Which share of Sr replaced by Ca gives SrTe (rock salt) a lattice parameter a of 6.602 Å? The tolerance is 0.020 Å. Runs with PBEsol in VASP 6.6.1 settle this. Only the settings 0, 25, 50, 75 and 100 % are available for runs.

Run one is at 25 %. It gives 6.544 Å. The value is too low. One run gives no direction. The second run, at 75 %, yields 6.388 Å. By a linear estimate, the target lies near 6 %. The next run uses 0 %, which is nearest. It gives 6.614 Å. This value counts as a match for the target of 6.602 Å. The search ends here.